Finding the strain along [100] under uniaxial stress that gives ZnCu2GeSe4 (I-42m) a chosen volume per atom

Suppose we want the volume per atom of ZnCu2GeSe4 (I-42m) to be 21.70 Å³, within 0.01 Å³. At which strain along [100] under uniaxial stress does this happen? We find out through calculations with r2SCAN, run in the unnamed plane-wave code. Only -3.6, -2.4, -1.2 and 0 % are available as settings for the runs, and any answer must be chosen from among them.

We begin with a first run at 0 %, which gives 21.77 Å³.

Because the current value is too high, we need to push it the other way. Here a basic physical fact helps: stretching a crystal usually gives it more volume. Following it, we choose −1.2 % and obtain 21.70 Å³.

That result is close enough to the target, 21.70 Å³, and the search ends after two runs.